To establish the biaxial strain in the (10-10) plane that gives MgZnO2 (R3m) a minimum optical phonon frequency of 109 cm⁻¹, within 1 cm⁻¹, a series of rigid-ion Morse calculations is run in LAMMPS. Calculations are available only at -2.25, -1.5, -0.75 and 0 %.

The first run, at -1.5 %, gives 105 cm⁻¹. This is below the target. As a single run does not show which direction to take, a second run is made at 0 %. It gives 112 cm⁻¹.

A linear estimate from the last two runs places the target at about -0.64 %. The run is made at -0.75 %, the nearest available setting, and gives 109 cm⁻¹. The value is thus close enough to the target of 109 cm⁻¹, and the search concludes.